### Search among films that contain aluminium for a target surface energy

Runs with EAM in LAMMPS 22 Jul 2025 are used to find a crystal with a surface energy of 1.346 J/m², within 0.020 J/m². There are 13 films that contain aluminium to choose from, and they are calculated one at a time. The table shows the mean nearest-neighbour distance for each candidate. These values were obtained in earlier calculations.

```
candidate       crystal structure    film  mean nearest-neighbour distance (Å)
Al3Co2Ag2(010)                 Cm   5.7 Å                               2.5793
TiAlCu(11-20)                P3m1   5.6 Å                               2.6285
Al3Cu(10-10)                P-3m1   4.8 Å                               2.5681
Al4Ag3(100)                  C2/m  11.4 Å                               2.8198
Al7Cu(110)                   Pmmm   4.6 Å                               2.7367
TiAl2Cu(100)                 Imm2   8.2 Å                               2.7066
Al3Ni2(11-20)               P-3m1   6.0 Å                               2.4201
Al2NiAg(11-20)                R3m   5.7 Å                               2.5916
MgAl(10-10)                  R-3m   8.8 Å                               2.8747
TiAl(110)                  P4/mmm   4.0 Å                               2.8012
Al3Cu4(11-20)                R-3m   5.4 Å                               2.5249
AlCu8(100)                 I4/mmm   7.6 Å                               2.5314
AlCo(110)               CsCl type   9.9 Å                               2.4022
```

Within films that contain aluminium, the surface energy is mostly lower where the mean nearest-neighbour distance is larger. This rule from earlier results directs the search.

1. A first calculation for TiAlCu(11-20) yields a surface energy of 1.421 J/m².
2. The value is above the target. The next candidate should have a larger mean nearest-neighbour distance. TiAl2Cu(100) has 2.7066 Å, and it gives 1.356 J/m².

This is within the tolerance. This crystal is the one sought.